# Reaching a set density in AlN (P4_2/mnm) by changing the share of Al replaced by Sc

Target: a density of 3.13 g/cm³ for AlN (P4_2/mnm), with a tolerance of 0.01 g/cm³. We vary the share of Al replaced by Sc and calculate each case with optPBE-vdW in VASP. Only 0, 25, 50, 75 and 100 % are possible settings for a run here.

At 100 % the result is 3.25 g/cm³. The first run used an end of the available range and gave a value above the target. Only settings on one side remain, so 75 % is run next. It gives 3.20 g/cm³. A linear estimate through the last two runs points to about 40 %. We run the nearest setting, 50 %, and obtain 3.16 g/cm³. Drawing a line through the last two points puts the target near 31 %. We take 25 %, the closest option, and get 3.13 g/cm³. That is within the tolerance, so the search stops here.